This section determines the pressure required for Cs2NaLaCl6 (P4/mmm) to reach a volume per atom of 30.2 Å³ within 0.3 Å³. All runs were performed in GPAW 26.7.0 at the PBEsol level. Of all conceivable settings, runs are possible only at 0, 2, 4, 6 and 8 GPa.

The first setting tested was 8 GPa, giving 26.3 Å³. Because pressure lowers the volume per atom, a result that is too low indicates on which side the next setting lies. 6 GPa was therefore run, giving 27.3 Å³. A linear estimate from the last two results places the target near 0.2 GPa. The closest available setting is 0 GPa, which gave 32.8 Å³. Joining the last two results by a straight line puts the target at roughly 2.8 GPa. At 2 GPa, the nearest available setting, the result was 30.2 Å³. The required value of 30.2 Å³ is reproduced within the tolerance. No further settings were tried.